Calculations with MACE-MPA-0 in MACE 0.3.16 are used to find which of 10 crystals of space group P4_12_12 reaches a volume per atom of 24.939 Å³, within 0.600 Å³. We go through the candidates one by one. Each candidate comes with a known mean atomic mass, as listed here.

```
candidate  mean atomic mass (u)
GeO2                      34.88
TeO2                      53.20
ZnP4                      37.86
LiAlO2                    16.48
SiO2                      20.03
LiGaO2                    27.17
LiScO2                    20.97
GeSe2                     76.86
GeS2                      45.58
CO2                       14.67
```

A trend from earlier results guides the choice. Among crystals of space group P4_12_12, those whose mean atomic mass is higher mostly have a volume per atom that is larger.

1. Our first calculation is for ZnP4. The volume per atom is 18.251 Å³.
2. The result falls short of the target. So we look for a higher mean atomic mass and take GeS2, with 45.58 u. Its result is 25.217 Å³.

That value is near enough to the target, and we stop here with this crystal.